It was to be determined at which biaxial strain in the (001) plane the density of LiBiI4 (Imma) comes to 4.911 g/cm³ within 0.005 g/cm³. Calculations were performed with UPET 0.3.1 at the PET-OMat-S level. For this search, computations are limited to the settings -1, -0.5, 0, +0.5 and +1 %.

The search was started at +1 %. The result was 4.869 g/cm³. A value that is too low has been obtained up to this point. Since stretching a crystal usually lowers its density, the setting +0.5 % is selected next, and the result is 4.888 g/cm³. Drawing a straight line through the last two points yields about -0.11 % for the target. The next run was therefore performed at 0 %, giving 4.908 g/cm³. The target of 4.911 g/cm³ is thus met within the tolerance, and the search is ended after three runs.

The following table lists every run in the sequence in which it was carried out.

```json
[
  {"strain (%)": 1, "density (g/cm³)": 4.869},
  {"strain (%)": 0.5, "density (g/cm³)": 4.888},
  {"strain (%)": 0, "density (g/cm³)": 4.908}
]
```